Tuning the maximum zone-centre phonon frequency without LO shift of CoNiSi4 (P4/mmm) by pressure

We search for the pressure at which the maximum zone-centre phonon frequency without LO shift of CoNiSi4 (P4/mmm) reaches 454.69 cm⁻¹ within 1.00 cm⁻¹, computing each run with PBEsol in VASP 6.6.1. The setup permits runs at 0, 1.5, 3 and 6 GPa. No intermediate or further settings enter the calculation.

We start at 3 GPa and obtain 443.72 cm⁻¹. The result falls short of the target. We test 0 GPa to learn which way the value moves and get 432.14 cm⁻¹. A straight line through the two latest runs points to about 5.8 GPa. The closest available setting, 6 GPa, returns 454.68 cm⁻¹. With this result inside the tolerance around the target of 454.69 cm⁻¹, the search concludes after three runs.

The following table records each run in the sequence in which it takes place.

```
pressure (GPa)  max. phonon at Γ, no LO shift (cm⁻¹)
3                                             443.72
0                                             432.14
6                                             454.68
```